# Which share of Ca replaced by Sr gives Ca2ZnN2 (I4/mmm) the lattice parameter a we want?

Calculations with PBEsol, run in VASP 6.6.1, are used here to find the share of Ca replaced by Sr that brings the lattice parameter a of Ca2ZnN2 (I4/mmm) to 3.770 Å within 0.010 Å. Runs are possible at 0, 25, 50, 75 and 100 %, and at no other settings.

To begin with, a calculation at 100 % yields 3.827 Å. With the first run at a limit of the range and its value too high, the remaining candidates all lie on one side. Trying 50 % next gives 3.702 Å. A linear estimate puts the target at about 77 %. With 75 % as the closest available setting, the calculation returns 3.770 Å. This lands close enough to the target of 3.770 Å, and the search stops there.